Minimum direct gap of crystals of space group I4/mcm: selection of a candidate

Which of 11 crystals of space group I4/mcm has a minimum direct gap of 1.7 eV, within 0.1 eV? Candidates are calculated one at a time with mBJ in VASP. Structural relaxation had been carried out beforehand with r2SCAN.

The following table gives the known mean atomic mass of every candidate.

\begin{tabular}{lr}
\hline
candidate & mean atomic mass (u) \\
\hline
TlBiSe2 & 142.83 \\
CaTiO3 & 27.19 \\
TlSe & 141.68 \\
GaInSe2 & 85.62 \\
TlS & 118.22 \\
ScBiO3 & 60.39 \\
SrTiO3 & 36.70 \\
YScO3 & 36.37 \\
SrHfO3 & 62.82 \\
Tl3SeO4F & 86.12 \\
InAgI2 & 119.12 \\
\hline
\end{tabular}

The choice was guided by earlier results for crystals of space group I4/mcm, in which a higher mean atomic mass mostly comes with a smaller minimum direct gap.

The first candidate is SrHfO3, with a minimum direct gap of 5.6 eV. Too high a value calls for a higher mean atomic mass. The next candidate, TlBiSe2 with 142.83 u, gives 1.0 eV. From the last two results, a linear estimate gives roughly 130.65 u for the mean atomic mass. The candidate left that comes nearest is TlSe (141.68 u). It gives 1.2 eV. The value is under the target. Next is InAgI2, whose mean atomic mass is lower, at 119.12 u. The result is 1.2 eV. Because the result is too low, TlS is calculated next, as its mean atomic mass of 118.22 u is lower. It gives 1.7 eV. This crystal is therefore the one that was looked for.